Using MACE-MPA-0 in MACE 0.3.16, we calculate the density of candidates from a set of 8 crystals of space group Pm-3n, one at a time, until one lies within 0.400 g/cm³ of 17.772 g/cm³. We already know the mean atomic mass of all candidates. Here it is:

```
candidate  mean atomic mass (u)
Al3Sn                     49.91
Fe3Si                     48.91
Ta3Rh                    161.44
Nb3In                     98.38
TcW3                     162.13
ReW3                     184.43
NiMo3                     86.64
GaMo3                     89.39
```

Within crystals of space group Pm-3n, earlier results link the two properties. Crystals with a higher mean atomic mass mostly have a higher density, and we pick the next candidate with this in mind.

The first candidate is NiMo3, and its density comes out as 9.809 g/cm³.

The value is below the target, so we go to a higher mean atomic mass. TcW3, with 162.13 u, gives 17.512 g/cm³.

This crystal meets the target of 17.772 g/cm³ within the tolerance, so we stop after two runs.